You wanted to know at which pressure CoSi2 (fluorite) has a density of 5.17 g/cm³, to within 0.01 g/cm³. I ran PET-OMAD-S in UPET 0.3.1 at several settings to find out. Only 0, 1.5, 3 and 4.5 GPa are available as settings for these runs.

At 0 GPa, the first result was 5.10 g/cm³. With the current value too low, and given that pressure raises the density, the sensible next step was 1.5 GPa. It produced 5.14 g/cm³.

The last two runs, joined by a straight line, point to roughly 2.6 GPa. I used 3 GPa, the closest available, and it gave 5.17 g/cm³. That was close enough, so the search ended after three runs.

For reference, here are all of these runs in a table, in the order they were done.

| pressure (GPa) | density (g/cm³) |
|---|---|
| 0 | 5.10 |
| 1.5 | 5.14 |
| 3 | 5.17 |